# The biaxial strain in the (0001) plane at which KGdTeSe (R3m) reaches the wanted density

For KGdTeSe (R3m), we want a density of 5.17 g/cm³ (within 0.01 g/cm³) and ask which biaxial strain in the (0001) plane gives it. Calculations with MACE-MPA-0+D3(BJ) in MACE 0.3.16 were used to find out. Only the settings 0, +0.75, +1.5 and +2.25 % were possible for the runs.

The first run, at 0 %, gives 5.27 g/cm³.

Our current value is too high. From physics we expect that stretching a crystal usually lowers its density. Following that, we chose +0.75 %, and it gave 5.22 g/cm³.

The linear estimate from the last two runs is about +1.50 %. We used +1.5 %, the nearest available setting, which gives 5.17 g/cm³.

That lies within the tolerance of the target, so no more runs are needed.